### Screening crystals that contain germanium for a chosen band gap

The question here is which of 10 crystals that contain germanium has a band gap of 0.420 eV, within 0.070 eV. We calculate the band gap one candidate at a time with rev-vdW-DF2 in CP2K. One thing to keep in mind is that the structures were relaxed with PBE before these calculations were done.

Here is the mean atomic mass of each candidate, known before the search starts.

| candidate | structure | mean atomic mass (u) |
|---|---|---|
| SiGe | wurtzite | 50 |
| Si4GeC5 | R3m | 25 |
| Si5GeN8 | R-3m | 23 |
| Hf3Ge3N8 | R3 | 62 |
| SiGe | Pm | 50 |
| Ge2SnPb2C | P3m1 | 115 |
| Si5Ge4Sn | R3m | 55 |
| HfPd2PtGe2 | P2/m | 122 |
| Mo2Ge2SnC | P3m1 | 78 |
| SiGe | P3m1 | 50 |

To choose the next candidate, we lean on earlier results for crystals that contain germanium, which show that those with a higher mean atomic mass mostly have a smaller band gap.

First up is Si5GeN8, with a band gap of 2.376 eV.

Too high. Ge2SnPb2C, whose mean atomic mass is 115 u, is higher in mean atomic mass and gives 0.000 eV.

As the result falls short of the target, Mo2Ge2SnC, with a lower mean atomic mass of 78 u, is calculated next and gives 0.000 eV.

This is below the target. The next crystal is Si5Ge4Sn, whose mean atomic mass of 55 u is lower. It gives 0.000 eV.

With the value below the target, SiGe (wurtzite) is tried next for its lower mean atomic mass of 50 u. The result is 0.454 eV.

So this crystal is the one we wanted, and we are done.